The question to be answered is which of 9 crystals that contain nickel has a density of 3.55 g/cm³, within 0.20 g/cm³. The density is calculated for one candidate at a time with PBE in the unnamed plane-wave code. For all candidates, the mean atomic mass is known in advance. The values are as follows.

```
candidate	mean atomic mass (u)
NiSi (CsCl type)	43
NiCu5 (P-3m1)	63
Al4NiPt3 (P4/mmm)	94
TiAl4Ni3 (P4/mmm)	41
TiNi3Si4 (Pmm2)	42
NiSb (zinc blende)	90
Ni2Cu (antifluorite)	60
Mg5NiS6 (P-31m)	31
Al5Ni (Cmmm)	32
```

For crystals that contain nickel, earlier results indicate that the density is mostly higher where the mean atomic mass is higher. This trend is used in choosing the next candidate. For TiAl4Ni3, taken first, the density comes out as 5.24 g/cm³. The value lies above the target. A candidate with a lower mean atomic mass is therefore needed, and Mg5NiS6, with 31 u, is calculated, giving 2.97 g/cm³. Drawing a straight line through the two most recent results places the target near a mean atomic mass of 34 u. The candidate closest to this is Al5Ni (32 u), which yields 3.58 g/cm³. This crystal meets the target within the tolerance, and no further candidates are examined after three runs.